## The transverse speed of sound of crystals of three elements and the closest match to a target

The task is to find, among 9 crystals of three elements, one with a transverse speed of sound of 3.72 km/s within 0.09 km/s. Candidates are calculated one by one with PBE+D3(BJ) in CP2K. The following table lists the mean nearest-neighbour distance for every candidate, taken from earlier calculations.

| candidate | structure | mean nearest-neighbour distance (Å) |
|---|---|---|
| Ga3AsP2 | Imm2 | 2.377 |
| In3AsP2 | P3m1 | 2.573 |
| MgSnO3 | R-3 | 2.060 |
| AlInBi2 | P3m1 | 2.800 |
| CsPbCl3 | cubic perovskite | 3.068 |
| Sn4As3P | Pm-3m | 2.856 |
| Al3SbAs2 | I-4m2 | 2.503 |
| CaAgAs | P6_3/mmc | 2.778 |
| B4PN3 | P-43m | 1.661 |

Among crystals of three elements, a larger mean nearest-neighbour distance has mostly gone with a lower transverse speed of sound in earlier results, and the search uses this as a guide.

First comes In3AsP2. Its transverse speed of sound is 2.41 km/s.

The value is too low. With a smaller mean nearest-neighbour distance of 2.377 Å, Ga3AsP2 is next and gives 3.33 km/s.

To raise the result, a crystal with a smaller mean nearest-neighbour distance is taken: MgSnO3 (2.060 Å). Its result is 3.76 km/s.

Its result meets the target of 3.72 km/s within the tolerance, and the search among the crystals ends.